Target: a strain normal to the plane of 5.598 % ± 0.500 % for ZrMo2O8 (C2/c), by adjusting the biaxial strain in the (010) plane. Calculations: PET-OMat-S, UPET. Runs are restricted to -3, -1.5, +1.5 and +3 %, and no other settings can be requested.

A first run at -1.5 % yields 2.517 %. A crystal that is stretched in a plane usually gets thinner across it. With the value so far too low, the search continues at -3 %, which yields 5.446 %. This is within the tolerance, so the search ends.